### Selecting from crystals that contain selenium by band gap

Which of 15 crystals that contain selenium has a band gap of 2.89 eV, within 0.07 eV? We calculate the band gap one candidate at a time with PBEsol+D3 in GPAW. All calculations start from structures relaxed earlier with PBE. The table below gives the known mean atomic mass of each candidate.

```
candidate            mean atomic mass (u)
Ga2CdSe4 (I-4)                       81.1
Li4Se6CO (P31m)                      44.1
CuSeO4 (Cmcm)                        34.4
CaZn3Se4 (Amm2)                      69.0
ZnSeO4 (Cmcm)                        34.7
Zn3CdTe2Se2 (P-4m2)                  90.2
MgSeO4 (Cmcm)                        27.9
Mg8TeSe3S4 (P3m1)                    42.9
InSbTe2Se (Pm)                      114.2
CdSeO4 (Cmcm)                        42.6
Zn3CdHg2Se6 (Cm)                     98.6
Mg2CdHgSe4 (Pmm2)                    84.7
Zn4TeSe3 (P-43m)                     78.3
GaCuBSe4 (I-4)                       65.7
LiBiSe3 (R-3c)                       90.6
```

In earlier results for crystals that contain selenium, mean atomic mass and band gap mostly move in opposite directions: a higher mean atomic mass tends to mean a smaller band gap. For Mg2CdHgSe4, the first candidate, we obtain 0.79 eV. With the result below the target, the next choice is MgSeO4, which has a lower mean atomic mass of 27.9 u. Its result is 2.87 eV. With this result within the tolerance, we have found our crystal after two runs in total.